The target is a minimum direct gap of 2.022 eV for Al4GaAsP4 (R3m). A deviation of up to 0.020 eV is acceptable. We change the pressure and calculate with LDA in VASP 6.6.1. The structures used here were not relaxed with the same method. They were relaxed beforehand with r2SCAN. Only the following settings can be chosen for a run: 0, 2, 4, 6 and 8 GPa.

The first run is at 0 GPa. It gives 1.696 eV. A result that is too low at the outermost setting leaves only one direction open. The subsequent run therefore used 2 GPa, for which the value was 1.792 eV. A straight line through the two latest points crosses the target at roughly 6.8 GPa. So we go to 6 GPa, the nearest setting. This gives 1.956 eV. Let us use a straight line through the last two results. It suggests about 7.6 GPa. The closest setting we can run is 8 GPa. The result there is 2.028 eV. This result is within the tolerance. No more runs are needed.